## Choosing the biaxial strain in the (001) plane that gives MnFePd6 (Fm-3m) a target density

The task in this exercise is to find the biaxial strain in the (001) plane that brings the density of MnFePd6 (Fm-3m) to 11.120 g/cm³, to within 0.020 g/cm³, using PBEsol as implemented in VASP. Calculations are available only at the following settings: -1.5, 0, +1.5 and +3 %.

At 0 %, the first result is 11.007 g/cm³.

So far the result is too low. We know that stretching a crystal usually lowers its density. Following that, the next run uses -1.5 % and yields 11.124 g/cm³.

With this result inside the tolerance, the search ends after two runs.

Between the runs, an interpolation puts exactly 11.120 g/cm³ at roughly -1.45 %.